The aim of this part is to find the biaxial strain in the (110) plane at which the strain normal to the plane of YSc4N5 (I4/m) reaches 0.52 %, to within 0.10 %, using r2SCAN calculations in the unnamed code. Only the settings -2, -1, +1 and +2 % were available for the runs.

At +2 %, the first calculation gives -0.93 %. Physics gives a clear hint here: a crystal that is stretched in a plane usually gets thinner across it. With the value too low, the next setting to try was +1 %, and it produced -0.48 %. The last two runs give a straight line that meets the target at roughly -1.2 %, and the run at the closest available setting, -1 %, gives 0.51 %. As this falls within the allowed deviation from 0.52 %, the search stopped here, having taken three runs in total.